To see where the band gap of W2Mo2Se7S (P3m1) comes to 0.51 eV within 0.01 eV, I varied the biaxial strain in the (0001) plane and calculated each case with r2SCAN+rVV10 in VASP. The settings available to me are 0, +0.5, +1 and +1.5 %, and nothing in between.

I began with 0 %, which gave 0.61 eV. The value from my first run was too high, and that run had used the last setting available in that direction. That left one side only, so I tried +0.5 % and got 0.51 eV. This meets the target of 0.51 eV within the tolerance, and I ended the search after two runs.